For GaInAs2 (R3m) I look for the biaxial strain in the (0001) plane that brings the strain normal to the plane to -0.45 % within 0.05 %. The runs are PBE calculations done in CP2K. Calculations can be done at -1, -0.5, +0.5 and +1 % and at no other settings.

At -0.5 % the result is 0.25 %. With the value too high at this point, I use the fact that a crystal that is stretched in a plane usually gets thinner across it. Accordingly I run +0.5 % next, which gives -0.25 %.

On a straight line through the last two runs the target lies at about +0.90 %, so I go to +1 %, the nearest setting on offer. It gives -0.46 %. This meets the target of -0.45 % within the tolerance, so no further run is needed.